The aim is to find the biaxial strain in the (0001) plane at which the band gap of Sc3Zn2AlO8 (R-3m) reaches 3.354 eV, within 0.020 eV. Calculations with PBEsol in Quantum ESPRESSO are used to answer this. Calculations are available only at the settings -1, 0, +1 and +2 %.

The first run, at +2 %, gives 2.928 eV. The result of the first run, made at an end of the range, is too low. Only settings on one side are left, and +1 % comes next, giving 3.095 eV. A linear estimate from the last two results places the target near -0.6 %. The closest setting that can be used is -1 %, and it yields 3.360 eV. That result is within the tolerance, and the search is complete after three runs.